What biaxial strain in the (010) plane brings the minimum direct gap of Si2N2O (Cmc2_1) to a target value

To find the biaxial strain in the (010) plane at which the minimum direct gap of Si2N2O (Cmc2_1) comes to 5.430 eV (within 0.060 eV), I ran PBE+D4 calculations in CP2K. As for the grid, it covers 0, +1.2, +2.4 and +3.6 % and nothing in between, since no other settings could be run.

A first run at +2.4 % yields 5.286 eV.

That is too low, and one run doesn't show which way to go, so the second run is at +1.2 %. It gives 5.585 eV. Neither +1.2 % nor +2.4 % gets within tolerance, although 5.430 eV lies between their results and no setting sits between them. Best of the two is +2.4 % with 5.286 eV. Linear interpolation suggests the target corresponds to about +1.8 %.